At which strain along [010] under uniaxial stress does the density of Al2In2P3N (Pmm2) reach 4.102 g/cm³, within 0.005 g/cm³? We answer this with PBEsol calculations in the unnamed code. We can run the calculations only at -3, -1.5, 0, +1.5 and +3 %.

Starting at -1.5 %, we obtain 4.126 g/cm³. The current value is too high. Physics tells us that stretching a crystal usually lowers its density. On that basis we pick 0 % next and get 4.100 g/cm³. The result falls within the tolerance, and we stop after two runs. An interpolation between the runs gives about -0.12 % for exactly 4.102 g/cm³.